A target mean nearest-neighbour distance of 2.4513 Å for Ga2In3P5 (I-4m2), within 0.0009 Å, is approached by varying the strain along [100] under uniaxial stress, with each run computed using PET-MAD-S 1.6 in UPET 0.3.1. The accessible settings were limited to -2.4, -1.2, 0, +1.2 and +2.4 %, and no intermediate values were considered.

The first run, at 0 %, gives 2.4655 Å.

The current value was too high. Given that stretching a crystal usually moves its atoms apart, a run at -1.2 % was carried out, and 2.4587 Å was found.

A linear estimate from the last two runs places the target near -2.5 %, so the closest available setting, -2.4 %, is used next and yields 2.4511 Å.

The result falls within the tolerance, and the search was terminated at this point.